Which of 15 crystals of space group P-6m2 that contain antimony has a maximum zone-centre phonon frequency without LO shift of 132 cm⁻¹, within 20 cm⁻¹? I calculated the maximum zone-centre phonon frequency without LO shift with PET-MAD-S 1.6 in UPET 0.3.1, one candidate at a time. The mean atomic mass is already known for all candidates, as listed here:

```
candidate	mean atomic mass (u)
K2Be2SbAs	48.82
Ag6BiSb	122.25
BaPtSb	151.39
Ti4InSbC2	56.51
InCu2Sb	90.92
MgZnGeSb2	81.17
Sc2TaSbN4	56.08
CuPd2Sb	99.54
Ti4AlSbC2	45.53
Sr2Ag2SbAs	97.94
BiSbSe4	107.77
InSbS2	75.17
SrPtSb	134.82
La2Be3Sb4	87.99
Na2Be2SbAs	43.45
```

Among crystals of space group P-6m2 that contain antimony, earlier results suggest that a higher mean atomic mass mostly goes with a lower maximum zone-centre phonon frequency without LO shift. That gave me a way to choose.

The first candidate is K2Be2SbAs, and its maximum zone-centre phonon frequency without LO shift comes out as 563 cm⁻¹.

The value is too high, so the next candidate has a higher mean atomic mass: Ag6BiSb, at 122.25 u, giving 141 cm⁻¹.

This is the crystal I was looking for, and the search ends after two runs.